Aim: find the biaxial strain in the (111) plane at which AlNi (CsCl type) has a mean nearest-neighbour distance of 2.4881 Å (tolerance 0.0020 Å). Method: PBE, run in VASP 6.6.1. Calculations are limited to the settings 0, +1.5, +3 and +4.5 %.

Began at +4.5 % and got 2.4595 Å. A value below the target at the end of the range leaves only one direction open. The run with +3 % comes next and gives 2.4726 Å. From a linear estimate the target lies at about +1.2 %. The run at +1.5 %, as near as is available, gives 2.4877 Å. That meets the target of 2.4881 Å within tolerance. No further runs needed.